Lattice parameter a of Si3Sn (P3m1) as a function of pressure

At which pressure does the lattice parameter a of Si3Sn (P3m1) equal 4.0317 Å, within 0.0030 Å? GFN1-xTB calculations in tblite 0.8.0 are used to answer this. Runs are available at 0, 1, 2 and 3 GPa and at no intermediate or further settings.

A first run at 0 GPa results in 4.0518 Å.

Because pressure usually shortens the lattice parameters, a value that is too high indicates which side to search. The next setting was 1 GPa, and the result was 4.0322 Å. This meets the target within the tolerance. The search stops here, with two runs made in total.